The strain along [11-20] under uniaxial stress at which Al2Te3 (P-3m1) reaches a target transverse strain

We want to find the strain along [11-20] under uniaxial stress at which the transverse strain of Al2Te3 (P-3m1) reaches −0.4 %, within 0.1 %. We answer this with calculations using PBE+D3(BJ) in VASP 6.6.1. Only the following settings are possible for the runs: -2.4, -1.2, +1.2 and +2.4 %.

The first run is at +2.4 %. It gives −0.8 %. The result was too low, so the setting had to change. From physics, a crystal that is stretched in one direction usually shrinks across it. This points to −1.2 %, which gave 0.4 %. The last two runs give a linear estimate of about +1.2 %. The nearest available setting is +1.2 %. It gives −0.4 %. That is close enough to the target of −0.4 %. The search stops here.